Pressure as a control parameter for the volume per atom of TaNbS5 (Imma)

For TaNbS5 (Imma), the pressure required to bring the volume per atom to 24.584 Å³, within 0.030 Å³, was established by a series of PBE calculations with CP2K 2026.2. The search is limited to the values 0, 0.5, 1, 1.5 and 2 GPa, at which calculations can be performed.

The first calculation, performed at 0 GPa, yielded 24.736 Å³. The value obtained so far was too high. Since pressure lowers the volume per atom, the search moved to 1 GPa, which gave 24.414 Å³. The target is reached at about 0.47 GPa according to a straight line through the last two results. At 0.5 GPa, the closest available setting, 24.573 Å³ was found. The target is thus reached at 0.5 GPa, with 24.573 Å³, after three runs in total.

A complete list of the runs, given in the order of execution, is provided in the table below.

| pressure (GPa) | volume per atom (Å³) |
|---|---|
| 0 | 24.736 |
| 1 | 24.414 |
| 0.5 | 24.573 |